Finding the biaxial strain in the (10-10) plane that gives WC (WC type) a chosen maximum zone-centre phonon frequency without LO shift

The question is which biaxial strain in the (10-10) plane brings the maximum zone-centre phonon frequency without LO shift of WC (WC type) to 620.58 cm⁻¹ within 2.00 cm⁻¹. It is answered by runs with PBEsol in GPAW 26.7.0. Runs are possible only at 0, +0.75, +1.5 and +2.25 %.

The first run, at 0 %, gives 625.49 cm⁻¹. The first run used an end setting. Its result is too high. So the remaining candidates all lie on one side. The run at +1.5 % comes next. It yields 606.09 cm⁻¹. Since the target falls between the values at 0 % and +1.5 %, a run at +0.75 % follows. It gives 615.04 cm⁻¹. Neither 0 % nor +0.75 % gives a result within the tolerance. They are neighbours, and 620.58 cm⁻¹ lies between their results. The nearest is 0 %, with 625.49 cm⁻¹. A straight line between the two reaches the target at about +0.35 %.